In this section I look for the biaxial strain in its plane that brings the film height of Bi3SbTe6 (single layer) to 7.693 Å, within 0.020 Å, with calculations done in CP2K at the PBE+D3(BJ) level. Only the settings -3, -1.5, 0, +1.5 and +3 % were available for the runs.

The search begins at 0 %, where the result is 7.576 Å. As the value so far is too low and one run gives no direction, a second calculation at -1.5 % was carried out, with the result 7.690 Å. This is close enough to the target of 7.693 Å, so the search ended after two runs.